Goal: find the biaxial strain in the (010) plane at which the volume per atom of FeCo3 (Pmm2) reaches 10.815 Å³, within 0.020 Å³. We run PBE calculations in Quantum ESPRESSO. The setup allows runs at -3, -2, -1 and 0 % and at no other settings.

First run at 0 %: 11.121 Å³.

We know that stretching a crystal usually gives it more volume. With the value too high, the next setting is −1 %, and it returns 10.970 Å³.

The linear estimate from the last two runs points to −2.0 %. We run at −2 %, the closest setting we have, and get 10.813 Å³.

The value is close enough to 10.815 Å³, so the search closes after three runs.

The following table collects the runs above in chronological order.

<table>
<tr><th>strain (%)</th><th>volume per atom (Å³)</th></tr>
<tr><td>0</td><td>11.121</td></tr>
<tr><td>−1</td><td>10.970</td></tr>
<tr><td>−2</td><td>10.813</td></tr>
</table>